**Searching among crystals of space group R3m for a chosen longitudinal speed of sound**

Calculations with PET-MAD-S 1.6 in UPET are made one candidate at a time, to find which of 8 crystals of space group R3m has a longitudinal speed of sound of 3.460 km/s, within 0.100 km/s.

The table below lists the volume per atom of each candidate, taken from earlier calculations.

| candidate | volume per atom (Å³) |
|---|---|
| Al5As4P | 22.429 |
| AlInP2 | 23.034 |
| NaLiBrCl | 21.295 |
| Zr2HfNb2N5 | 11.549 |
| InBP2 | 18.159 |
| Ge9C | 20.657 |
| GeSnTeSe | 28.474 |
| Al3In2AsP4 | 23.015 |

Among crystals of space group R3m, a larger volume per atom has mostly gone together with a lower longitudinal speed of sound in earlier results, and that pattern guides the search. First up is Al3In2AsP4, with a result of 5.723 km/s. Too high, then. Next is GeSnTeSe, whose volume per atom of 28.474 Å³ is larger, and it yields 2.978 km/s. To bring the value up, a crystal with a smaller volume per atom is chosen: AlInP2, at 23.034 Å³. It gives 5.710 km/s. In the end, no crystal turned up. Between 23.034 Å³ and 28.474 Å³ is where the volume per atom of the sought crystal ought to fall, according to both the rule behind the search and the values obtained so far, but every candidate not yet tried lies outside that band. The best near miss was GeSnTeSe, at 2.978 km/s.